We want to find the biaxial strain in the (0001) plane at which GaAlP2 (P3m1) has a volume per atom of 19.806 Å³, give or take 0.070 Å³. To do so, we run calculations with PET-MAD-S 1.6 in UPET. It helps to keep in mind that the calculations cover just -2, -1, 0, +1 and +2 %, and nothing beyond these settings.

At 0 %, the starting point, the result is 20.431 Å³. It is known that stretching a crystal usually gives it more volume. Because the result obtained so far is too high, the next run uses -1 %, and it yields 20.104 Å³. A linear estimate from the last two runs puts the target near -1.9 %. The nearest setting we can use is -2 %, and it yields 19.781 Å³. With this, the target of 19.806 Å³ is met within the tolerance, and no further runs are needed.